We search 12 films that contain selenium for an electron affinity of 3.118 eV, within 0.050 eV. Each candidate is calculated in turn with PBEsol+D3(BJ) in GPAW. All structures had first been relaxed using r2SCAN.

The table below lists the band gap of each candidate from earlier calculations.

| candidate | crystal structure | film | band gap (eV) |
|---|---|---|---|
| ZnCdSe2(11-20) | P3m1 | 8.2 Å | 1.7 |
| ZnCdSeS(010) | Pmc2_1 | 21.1 Å | 1.2 |
| Ga2SeS(100) | Pmn2_1 | 9.3 Å | 1.1 |
| Zn3SeS2(11-20) | P3m1 | 3.9 Å | 2.7 |
| Zn2TeSe(11-20) | P3m1 | 4.2 Å | 2.7 |
| MgZnSe2(10-10) | R-3m | 7.7 Å | 0.5 |
| ZnSe(10-10) | wurtzite | 7.0 Å | 1.9 |
| ZnHgTeSe(11-20) | P3m1 | 8.6 Å | 1.1 |
| CdHgSeS(11-20) | P3m1 | 8.5 Å | 1.2 |
| Cd2TeSe(100) | P4/nmm | 8.3 Å | 0.9 |
| CdSe(11-20) | wurtzite | 8.6 Å | 1.6 |
| LiInSe2(010) | Pna2_1 | 4.2 Å | 2.3 |

For films that contain selenium, a larger band gap mostly goes with a smaller electron affinity. The choice of candidate follows this.

The first candidate is CdSe(11-20). Its electron affinity comes out at 4.314 eV. The result exceeds the target. We move to Zn2TeSe(11-20), with a larger band gap of 2.7 eV, and get 3.108 eV. This meets the target. Zn2TeSe(11-20) gives 3.108 eV. The search took two runs.